We sought the share of Si replaced by In at which the lattice parameter a of SiGe (wurtzite) reaches 3.92 Å, within 0.01 Å, using MACE-MPA-0+D3(BJ) calculations in MACE 0.3.16. Runs can be carried out only at 0, 5.56, 12.5 and 25 %, with no intermediate settings.

The search starts at 25 % with a result of 3.95 Å. With the first run placed at one end of the range of settings and its result too high, all remaining candidates lie on a single side. Among them, 12.5 % comes next, and it gives 3.94 Å. The last step went in the right direction but not far enough, so we continued further to 0 %, which gives 3.90 Å. According to a linear estimate from the last two runs, the target is reached at about 6.2 %. At 5.56 %, the closest available setting, we find 3.92 Å. The target is met at 5.56 %, where we obtain 3.92 Å, after a total of four runs.